I searched for the pressure that gives TiAl (P4/mmm) a volume per atom of 14.25 Å³, accepting a deviation of 0.10 Å³. All runs used PBEsol with Quantum ESPRESSO 7.5. No settings other than 0, 5, 10, 15 and 20 GPa can be used for the runs.

At 0 GPa, the calculation gives 15.76 Å³. Because pressure lowers the volume per atom, and the current value is too high, the appropriate next step is 10 GPa. The run there gives 14.67 Å³. A straight line through the last two runs reaches the target at about 13.9 GPa. The nearest available setting is 15 GPa, which gave 14.24 Å³. This lies within the tolerance, so the search ends here.